I want to know at which biaxial strain in the (110) plane the mean nearest-neighbour distance of Ta5Si3 (I4/mcm) comes to 2.5626 Å, within 0.0006 Å. To find out, I run r2SCAN calculations in GPAW. For this question, I am limited to -1, -0.5, 0, +0.5 and +1 %.

I start with a run at 0 % and obtain 2.5606 Å.

My result is too low at this point. Since stretching a crystal usually moves its atoms apart, the next setting should be +1 %. It gives 2.5672 Å.

The linear estimate from the last two runs puts the target at about +0.30 %. The nearest setting I can use is +0.5 %, and there I get 2.5638 Å.

Neither 0 % nor +0.5 % gives a result within the tolerance, although the target of 2.5626 Å lies between them and no setting is available in between. The closest is +0.5 % with 2.5638 Å. Interpolating linearly, I estimate that the target is reached at about +0.31 %.